The target for GaN (wurtzite) is a uniaxial stress of −3.3 GPa, within 0.7 GPa. The setting to find is the strain along [1-100] under uniaxial stress, and PBEsol calculations in VASP 6.6.1 are used for it. Only a fixed set of settings can be run here: -2.4, -1.2, +1.2 and +2.4 %.

A first run at +2.4 % comes out at 6.9 GPa. So far the result is too high. We know that more stretching needs more tensile stress. That points to +1.2 %, which gives 3.5 GPa.

Going by a straight line through the last two results, the target should be near −1.2 %. At −1.2 %, the nearest setting, we get −3.5 GPa. That is within the tolerance, so the search stops here.